The task is to find the pressure that brings the band gap of RbZr2InO6 (I-42m) to 1.749 eV, within 0.010 eV. Each run is a calculation with PBE in Quantum ESPRESSO. Only the settings 0, 2, 4 and 6 GPa are available for the calculations.

We begin at 0 GPa. The result is 1.722 eV. A first result below the target at the outermost setting leaves only one direction open. The search therefore turns to 2 GPa and finds 1.782 eV. We cannot hit 1.749 eV with any available setting. The two neighbours 0 GPa and 2 GPa bracket it, but both fall outside the tolerance. The closer one is 0 GPa, which gives 1.722 eV. By linear interpolation, the target corresponds to about 0.9 GPa.